Which share of Nb replaced by Ta brings the formation energy of Nb4AsP3 (Cm) to a set value

Using r2SCAN in VASP, we calculate the formation energy of Nb4AsP3 (Cm) at several values of the share of Nb replaced by Ta until it reaches -0.908 eV/atom, within 0.006 eV/atom. Here the available settings are 0, 25, 50, 75 and 100 %, and results exist for no others.

At 0 %, the first run gives a value of -1.023 eV/atom. We started at one end of the available settings, and the value there is too low. Only the settings on the opposite side can help, so the next run uses 50 % and yields -0.967 eV/atom. The value moved the right way but not far enough. A run further on, at 75 %, gives -0.938 eV/atom. We are closer but not yet there, so the next run goes further, to 100 %, and gives -0.910 eV/atom. The result agrees with -0.908 eV/atom to within the tolerance, and no further runs are needed.

Taken together, the runs described so far are these, listed in the order in which they were performed:

| share replaced (%) | formation energy (eV/atom) |
|---|---|
| 0 | -1.023 |
| 50 | -0.967 |
| 75 | -0.938 |
| 100 | -0.910 |